Which of 15 crystals that contain lead reaches a volume per atom of 16.3 Å³, within 0.7 Å³? To answer this, the volume per atom is calculated with PET-OMAD-S in UPET 0.3.1, one candidate after another.

For all candidates the mean atomic mass is known in advance, as the following table shows.

| candidate | mean atomic mass (u) |
|---|---|
| Ge4PbC3 (P3m1) | 67 |
| Zn3Pb2SeS4 (R3m) | 82 |
| Si2Ge3Sn6Pb (C2) | 99 |
| Si3Ge2Sn2Pb (Fmm2) | 84 |
| NbPbO3 (cubic perovskite) | 70 |
| MgPb (R-3m) | 116 |
| CdAu3Pb (P3m1) | 182 |
| PbCl2 (rutile) | 93 |
| SnPb3Se4 (P4/mmm) | 132 |
| PbBi (P4/mmm) | 208 |
| Pb3TeSe2 (P2/m) | 151 |
| PbSbAsO6 (P312) | 56 |
| Cu2HgPbSeS3 (Cm) | 89 |
| HgSn2Pb3Te6 (C2/m) | 152 |
| ScTaPb2S6 (Fm-3m) | 83 |

The choice of candidates is guided by earlier results for crystals that contain lead, in which the volume per atom is mostly larger where the mean atomic mass is higher.

The search opens with Cu2HgPbSeS3, for which the volume per atom comes to 22.4 Å³. Since this is too high, a crystal with a lower mean atomic mass is taken next: PbSbAsO6, with a mean atomic mass of 56 u, which gives 13.9 Å³. A linear estimate based on the last two results suggests a mean atomic mass of about 65 u. Of the remaining crystals, Ge4PbC3 (67 u) lies nearest to this, and its result is 16.1 Å³. The search concludes with Ge4PbC3, which reaches 16.1 Å³ and so meets the target of 16.3 Å³ after three runs.